**Tuning the density of Ba2ZrTiO6 (P4/mmm) by varying the biaxial strain in the (100) plane**

A value of the biaxial strain in the (100) plane is looked for at which the density of Ba2ZrTiO6 (P4/mmm) lies within 0.010 g/cm³ of 5.904 g/cm³. The calculations are done in VASP 6.6.1 with PBE. The choice of settings is limited, since a run can be set up only at 0, +1, +2 and +3 %.

The search is started at 0 %, where 5.986 g/cm³ is obtained. A value that is too high has been obtained. As stretching a crystal usually lowers its density, the next run is made at +1 %. This run yields 5.903 g/cm³. The target is therefore met within the tolerance, and the search ends here after two runs. By interpolation between the runs, a value of exactly 5.904 g/cm³ is expected at about +0.99 %.